This search goes through 11 crystals that contain gallium to find an effective electron mass of 0.05 mₑ, within 0.01 mₑ. One candidate is calculated at a time, using PBE in GPAW 26.7.0. The crystal structures were relaxed beforehand with PBEsol.

Previous calculations provide the band gap for all candidates:

```
candidate       structure  band gap (eV)
Ga3InCd2O8           R-3m          1.369
Ga2In2SbP3           Fmm2          0.409
AlGa2SbAs2             C2          0.599
AlGaInSb3              Cm          0.353
LuGaO3                R3c          3.493
Al2Ga3N5             Imm2          2.688
Sc2AlGaO6              R3          4.844
Al3Ga3Sb2As2P2         Pm          0.710
Ga3In5S8               C2          0.378
Al3GaBi2SbP            Cm          0.364
Al3GaInBP6             Cm          0.534
```

Earlier results for crystals that contain gallium show that those with a larger band gap mostly have a larger effective electron mass. This guides the choice of the next candidate. First comes Al3GaInBP6, with an effective electron mass of 0.27 mₑ. The result is above the target. A crystal with a smaller band gap is next, AlGaInSb3 at 0.353 eV, and it gives 0.03 mₑ. The value lies below the target, so the next candidate needs a larger band gap. Ga2In2SbP3, with 0.409 eV, gives 0.05 mₑ. That settles it: this is the crystal that was looked for.